Target: a mean nearest-neighbour distance of 2.185 Å (tolerance 0.001 Å) for MoC (WC type), adjusted through the strain along [1-100] under uniaxial stress. Method: r2SCAN, the unnamed code. Calculations are available only at -2, -1, 0, +1 and +2 %.

The first run, at -2 %, gives 2.176 Å.

The result is too low. The side of the next step is fixed by the fact that stretching a crystal usually moves its atoms apart, and the run at 0 % gave 2.193 Å.

The last two results, connected by a straight line, meet the target at about -0.9 %. At -1 %, the closest available setting, the result is 2.185 Å.

This meets the target within the tolerance, so the search terminates.